# Finding the biaxial strain in the (001) plane that gives NaSrHfNbO6 (F-43m) a desired band gap

The question addressed here is at which biaxial strain in the (001) plane the band gap of NaSrHfNbO6 (F-43m) reaches 2.94 eV, within 0.01 eV, and it is answered by r2SCAN calculations in VASP. Calculations are available only at 0, +1, +2 and +3 %, so the answer can be given only in terms of these settings.

The first setting tried is 0 %, which gives 2.99 eV. The opening run used a setting at the limit of the range, and its value turned out to be too high. This left only one side of the range open, so the search moved on to +1 %, where the value was 2.92 eV. At this point the search stops without success. The results for 0 % and +1 % enclose the target of 2.94 eV, yet these neighbouring settings both miss the tolerance. Of the two, +1 % comes closest with 2.92 eV, and a linear estimate between them puts the target at approximately +0.7 %.